The task: find the strain along [0001] under uniaxial stress at which CrSi2 (P6_422) has a density of 5.169 g/cm³, within 0.005 g/cm³. We calculate with PBEsol in the unnamed code. Here the calculation accepts only a few settings, namely -1.2, 0, +1.2 and +2.4 %.

The first run, at +2.4 %, gives 5.098 g/cm³.

The last value is too low, and stretching a crystal usually lowers its density. So we step to 0 %, where the calculation returns 5.168 g/cm³. That value lies close enough to the target, 5.169 g/cm³, and we stop after two runs.